Strain along [010] under uniaxial stress required for a given uniaxial stress of ZnCdSeS (Pm)

The aim is to find the strain along [010] under uniaxial stress at which ZnCdSeS (Pm) has a uniaxial stress of -0.63 GPa, within 0.10 GPa. The uniaxial stress is calculated with r2SCAN in GPAW. Runs are possible only at the following settings: -2, -1, +1 and +2 %.

Run 1 is made at +2 %. Result: 1.25 GPa. -1 % is chosen next because the value so far is too high and more stretching needs more tensile stress. It gives -0.67 GPa. This is within the tolerance of the target, and the search stops after two runs.